Calculations with PBEsol in VASP 6.6.1 were run to find the strain along [001] under uniaxial stress that brings the volume per atom of TiSi (Cmmm) to 14.091 Å³, within 0.004 Å³. At present, runs can be set up at -0.8, 0, +0.8 and +1.6 % only.

The first run, at 0 %, gives 14.113 Å³. So far the value is too high. Since stretching a crystal usually gives it more volume, the next setting lies on the side that corrects this, and -0.8 % gives 14.089 Å³. The target of 14.091 Å³ is met within the tolerance, and no further runs are needed.